## Selecting from crystals of space group C2/m by band gap

Among 11 crystals of space group C2/m, we look for one with a band gap of 1.1 eV within 0.1 eV. r2SCAN+rVV10 calculations in VASP handle one candidate after the other. Before these calculations, we relax all crystal structures with PBE+D3(BJ).

We already know the mean atomic mass of every candidate, as the following table shows.

| candidate | mean atomic mass (u) |
|---|---|
| ZrHf3S8 | 73.60 |
| Bi4AsTe4Cl | 145.67 |
| NbWSe4 | 98.77 |
| LiPH2O2 | 11.99 |
| YI3 | 117.40 |
| Sb2Te2O | 102.94 |
| HfPtS4 | 83.64 |
| CdSbSe3 | 94.22 |
| HfSn4S10 | 64.93 |
| Sb2As2Te3S3 | 87.23 |
| LiGaCl4 | 36.41 |

The search draws on a trend from earlier results: crystals of space group C2/m with a higher mean atomic mass mostly have a smaller band gap.

1. The first candidate is NbWSe4, with a band gap of 0.0 eV.
2. Since the value is too low, we move to a lower mean atomic mass and calculate ZrHf3S8 (73.60 u), which yields 1.1 eV.

This crystal reaches the target of 1.1 eV within the tolerance, and the search stops.